Calculations with PBEsol in the unnamed code are made for one candidate at a time, to find which of 9 crystals of space group P-4m2 has a bulk modulus of 64 GPa within 5 GPa.

The volume per atom of each candidate is known from earlier calculations and is listed below.

```json
[
  {"candidate": "Al2GaInSb4", "volume per atom (Å³)": 30.280},
  {"candidate": "Sc2PdPtSb2", "volume per atom (Å³)": 20.861},
  {"candidate": "Y2O3", "volume per atom (Å³)": 15.321},
  {"candidate": "WGeC2", "volume per atom (Å³)": 12.670},
  {"candidate": "TaIr2Mo5", "volume per atom (Å³)": 15.350},
  {"candidate": "ZrTiNi2Ge2", "volume per atom (Å³)": 15.546},
  {"candidate": "AlInP2", "volume per atom (Å³)": 22.743},
  {"candidate": "Al3AgAs2Se2", "volume per atom (Å³)": 23.496},
  {"candidate": "Ti2Al2Cu2PtIr", "volume per atom (Å³)": 13.929}
]
```

It is known from earlier results for crystals of space group P-4m2 that the bulk modulus is mostly lower when the volume per atom is larger. The search is directed accordingly.

As the first candidate, ZrTiNi2Ge2 is calculated, and its bulk modulus comes out as 155 GPa. As the value is too high, AlInP2 is calculated next, its volume per atom being larger at 22.743 Å³. The result is 77 GPa. With a straight line through the last two results, the target is placed at a volume per atom of about 23.942 Å³. Of the candidates left, Al3AgAs2Se2 is nearest, at 23.496 Å³, and the result is 66 GPa. With 66 GPa, Al3AgAs2Se2 lies within the tolerance, and the search is completed after three runs.